Which of 13 crystals of space group F-43m has a minimum direct gap of 4.4 eV, within 0.1 eV? To find out, I calculated the minimum direct gap with revPBE in GPAW 26.7.0 for one candidate after another. Before these calculations, the crystal structures were relaxed with PBEsol.

The table below gives the known mean atomic mass of every candidate.

```json
[
  {"candidate": "BaSrZrHfO6", "mean atomic mass (u)": 59.1},
  {"candidate": "KCaNbSnO6", "mean atomic mass (u)": 38.7},
  {"candidate": "CaLiHfNbO6", "mean atomic mass (u)": 41.4},
  {"candidate": "TiSiO4", "mean atomic mass (u)": 23.3},
  {"candidate": "BaSrZrPbO6", "mean atomic mass (u)": 61.9},
  {"candidate": "ZnSO4", "mean atomic mass (u)": 26.9},
  {"candidate": "SiGeO4", "mean atomic mass (u)": 27.5},
  {"candidate": "KCaHfNbO6", "mean atomic mass (u)": 44.7},
  {"candidate": "KCaNbPbO6", "mean atomic mass (u)": 47.5},
  {"candidate": "SnSiO4", "mean atomic mass (u)": 35.1},
  {"candidate": "KCaZrNbO6", "mean atomic mass (u)": 35.9},
  {"candidate": "SiCO4", "mean atomic mass (u)": 17.3},
  {"candidate": "CaLiNbPbO6", "mean atomic mass (u)": 44.3}
]
```

In my earlier results for crystals of space group F-43m, those with a higher mean atomic mass mostly have a smaller minimum direct gap. I used this to guide the choice, but only within crystals of space group F-43m.

The search began with BaSrZrHfO6, which gave a minimum direct gap of 3.5 eV. To bring the value up, I turned to a crystal with a lower mean atomic mass. That was KCaHfNbO6, at 44.7 u, which gave 2.6 eV. KCaHfNbO6 did not follow the rule of thumb: its result moved away from the target. So the mean atomic mass is only part of the picture, and the search continued. Since the result was too low, the next candidate needed a lower mean atomic mass. I chose ZnSO4, with 26.9 u, and got 4.6 eV. The last two results place the target at a mean atomic mass of about 28.7 u on a straight line. Nearest among the remaining crystals is SiGeO4 (27.5 u), which gave 4.3 eV. This crystal is the one I was looking for, so the search ends here.